Task: find which of 10 crystals of space group Im-3m had a shear modulus of 18 GPa, within 2 GPa. The shear modulus was calculated with PET-OMat-S in UPET 0.3.1, one candidate at a time.

The table below records the mean nearest-neighbour distance of the candidates, taken from earlier calculations.

| candidate | mean nearest-neighbour distance (Å) |
|---|---|
| Ti4Co3Ni | 2.5846 |
| HfV3Co4 | 2.5748 |
| Mg7Pd3 | 2.7302 |
| Al3FeCo4 | 2.4664 |
| InNi4Ge3 | 2.6153 |
| AlNi4Ge3 | 2.5428 |
| AgS3 | 2.5940 |
| Na5Li3 | 3.4085 |
| Zr4Ni7Ge6 | 2.5444 |
| GaNi4Ge3 | 2.5559 |

Previous results for crystals of space group Im-3m had shown that the shear modulus was mostly lower where the mean nearest-neighbour distance was larger. This was used to pick candidates. The search began with AgS3. Result: 29 GPa. The last result was above the target. Next was Mg7Pd3, chosen for its larger mean nearest-neighbour distance of 2.7302 Å, and it gave 18 GPa. Its result lay within the tolerance, so this was the crystal looked for. The search ended after two runs.